The aim is to find the biaxial strain in the (001) plane at which HfWMo2N4 (C2/m) has a density of 11.59 g/cm³, to within 0.02 g/cm³. Calculations use SevenNet-l3i5 in SevenNet. Runs are possible only at 0, +1, +2 and +3 %, so the answer is limited to these settings.

The first run, at 0 %, gives 11.85 g/cm³. Setting +2 % is tried next and gives 11.60 g/cm³. The choice follows from the last result being too high, since stretching a crystal usually lowers its density. The target is reached at +2 %, where the value is 11.60 g/cm³.